At which biaxial strain in the (001) plane does the volume per atom of CoSi (P2_13) come to 10.367 Å³, within 0.030 Å³? We settle this by calculations with PBEsol in VASP 6.6.1. Calculations are available only at the following settings: -4.5, -3, -1.5 and 0 %.

A first calculation at 0 % yields 10.548 Å³. With the result too high, we can rely on a simple physical fact: stretching a crystal usually gives it more volume. The setting that this suggests next is -1.5 %, and it gives 10.362 Å³. With that, the target is met within the tolerance, and the search ends.